The target is a band gap of 2.64 eV, within 0.20 eV, among 11 crystals of space group R3. Calculations with r2SCAN in the unnamed code were done for one candidate at a time.

The following table shows the volume per atom of each candidate, which was obtained in earlier calculations.

| candidate | volume per atom (Å³) |
|---|---|
| MgZnSi2O6 | 8.87 |
| AlGa3O6 | 9.34 |
| LiTi2BiO6 | 11.45 |
| HfCd2SnO6 | 12.56 |
| ScAl3O6 | 9.21 |
| Lu3GaO6 | 12.48 |
| AlGaO3 | 9.45 |
| KLiNbSbO6 | 11.96 |
| ZnCuSn2O6 | 11.33 |
| HfZn2SiO6 | 9.95 |
| In7As6P | 28.07 |

Previous results indicate that, for crystals of space group R3, those with a larger volume per atom tend to have a smaller band gap. I used this to select the candidates.

The calculation for Lu3GaO6, the first candidate, gives 4.48 eV. As this is too high, a crystal with a larger volume per atom was needed, and HfCd2SnO6, at 12.56 Å³, gives 2.60 eV. This lies close enough to the target of 2.64 eV, so the search ended with this crystal after two runs.